The goal here is to find, among 11 crystals that contain indium, one with a band gap of 1.976 eV, within 0.080 eV. Candidates were calculated one after another with HSE06 in the unnamed code. Be aware that the structures were not relaxed with the same method. The relaxation was done earlier with r2SCAN. We already know the mean atomic mass for all candidates, as shown below.

```
candidate          mean atomic mass (u)
Sc4InBN6 (P3m1)                      32
AlIn3As2P2 (R3m)                     73
Sc2InN3 (P-3m1)                      41
GaIn4As2P3 (Imm2)                    77
GaIn4Bi2P3 (Imm2)                   104
GaIn4Sb2P3 (Imm2)                    87
Al2InAsP2 (Imm2)                     51
AlIn4As5 (R3m)                       86
Ga2In5N7 (R3m)                       58
GaIn5BiP5 (Pmm2)                     84
In2CO (P3m1)                         64
```

The choice is guided by earlier results for crystals that contain indium. In these, crystals with a higher mean atomic mass mostly have a smaller band gap. The search begins with GaIn4As2P3, which gives 0.956 eV. The result lies below the target. We therefore moved to a lower mean atomic mass and tried Al2InAsP2 (51 u), which gives 2.001 eV. So this is the crystal we were after, and no further candidates need checking.